Strain along [1-100] under uniaxial stress needed to reach a target uniaxial stress in SnC (P6_3mc)

We look for the strain along [1-100] under uniaxial stress at which the uniaxial stress of SnC (P6_3mc) equals −3.711 GPa, allowing a tolerance of 0.700 GPa. The answer comes from calculations with PBEsol in VASP. Calculations are available only at the following settings: -3, -1.5, +1.5 and +3 %.

The first run, at −3 %, gives −7.034 GPa.

Because more stretching needs more tensile stress, a result that is too low tells us which side to search on. The next run uses −1.5 % and gives −3.510 GPa.

This is close enough to −3.711 GPa to stop, after two runs in total.

For reference, interpolating between the runs gives about −1.59 % as the setting for exactly −3.711 GPa.